Which of 10 nitrogen interstitials has a defect formation energy of 1.38 eV, to within 0.20 eV? To answer this, the defect formation energy is calculated for one candidate at a time, with PBE in VASP 6.6.1. Each candidate's maximum shift of a host atom, known from earlier work of this kind, is given in the table that follows.

| candidate | crystal structure | defect | max. shift of a host atom (Å) |
|---|---|---|---|
| Ti2CN | Pmm2 | N interstitial, cell of 33 atoms | 1.3 |
| Cu2Sb | P4/nmm | N interstitial, cell of 25 atoms | 0.3 |
| Ti3WSi4 | Pmm2 | N interstitial, −0.5% biaxial strain in the (001) plane, cell of 33 atoms | 0.2 |
| W2C | Pbcn | N interstitial, cell of 25 atoms | 0.2 |
| ZnAg3 | Cmmm | N interstitial, cell of 33 atoms | 0.2 |
| Sc4InN5 | Immm | N interstitial, cell of 31 atoms | 0.6 |
| Ta5Si3 | P6_3/mcm | N interstitial, cell of 33 atoms | 0.1 |
| Nb3CN2 | P-6m2 | N interstitial, cell of 25 atoms | 0.4 |
| AlGa2N3 | P3m1 | N interstitial, cell of 37 atoms | 0.6 |
| LiBC5 | Amm2 | N interstitial, cell of 29 atoms | 0.5 |

Among nitrogen interstitials, a larger maximum shift of a host atom has mostly gone together with a higher defect formation energy in earlier results, and this is used to choose among the candidates. First, the N interstitial in Cu2Sb is calculated, giving 2.67 eV. The result is above the target. We therefore move to a smaller maximum shift of a host atom and take the N interstitial in Ta5Si3 (0.1 Å), which gives −3.26 eV. The result is below the target. We therefore move to a larger maximum shift of a host atom and take the N interstitial in W2C (0.2 Å), which gives 1.44 eV. That matches the target, 1.38 eV, and the search ends here.